This page records a search among 10 point defects in crystals that contain tantalum for a defect formation energy of 2.985 eV (tolerance 0.500 eV). Calculations were done one by one with MACE-MPA-0 in MACE. The maximum shift of a host atom of each candidate is already known from earlier calculations, and I list it in the table below.

| candidate | crystal structure | defect | max. shift of a host atom (Å) |
|---|---|---|---|
| LuScTa2O8 | C2 | Ta vacancy (site 1 of 2), cell of 23 atoms | 0.8 |
| Ta2O5 | Pbam | Ta interstitial, cell of 29 atoms | 0.7 |
| Li5TaO5 | C2/m | Li vacancy (site 1 of 3), cell of 32 atoms | 0.2 |
| YTaSi2O8 | I-4m2 | Si vacancy (site 1 of 2), cell of 35 atoms | 0.6 |
| TaNb3P4 | Cm | P vacancy (site 1 of 4), cell of 23 atoms | 0.0 |
| TiTaNbC3 | Cm | Ta-on-Ti antisite, +0.75% biaxial strain in the (10-10) plane, cell of 24 atoms | 0.0 |
| HfTaNb2N4 | P3m1 | Ta-on-Nb antisite (site 1 of 2), cell of 32 atoms | 0.0 |
| TiTaWC3 | Amm2 | Ta vacancy (site 1 of 2), cell of 23 atoms | 0.1 |
| CaZrTa2O8 | C2 | O vacancy (site 2 of 4), cell of 23 atoms | 0.4 |
| YScTa2O8 | P2 | Y interstitial, cell of 25 atoms | 0.7 |

I chose the next candidate using a trend from earlier results for point defects in crystals that contain tantalum: where the maximum shift of a host atom is larger, the defect formation energy is mostly higher as well.

I started with the Ta vacancy in LuScTa2O8, which gives 13.811 eV. To bring the value down I chose the Ta vacancy in TiTaWC3, with a smaller maximum shift of a host atom (0.1 Å). It gives 4.975 eV. That is too high, so next is a crystal with a smaller maximum shift of a host atom: the P vacancy in TaNb3P4, with 0.0 Å. It gives 3.360 eV. This is the crystal I was looking for, so the search ends here.